Find which of 9 crystals that contain copper has an elastic constant C12 within 4.0 GPa of 34.7 GPa. Each candidate is calculated in turn, using PBEsol in VASP.

We begin with the formation energy of each candidate, known from earlier calculations.

```
candidate    structure  formation energy (eV/atom)
Ta3Cu2           P-3m1                        0.47
TaAl5CuMo       P4/mmm                       −0.23
In2CuSbS2        I-4m2                       −0.27
CaCu2SnSe4       I-42m                       −0.61
GaCuSe2          I-42d                       −0.46
Cu2Ag2TeSe        P4mm                       −0.01
Sr2Cu2SeSF2       P4mm                       −2.09
CoNiCu            I4mm                        0.06
Al3Cu             R-3m                       −0.05
```

For crystals that contain copper, earlier results show the elastic constant C12 is mostly higher where the formation energy is higher. That points the way.

We begin with Cu2Ag2TeSe, which gives 60.6 GPa.

Above target, so the next candidate has a lower formation energy. This is In2CuSbS2, at −0.27 eV/atom, giving 36.0 GPa.

This is the crystal we were looking for, so the search ends here.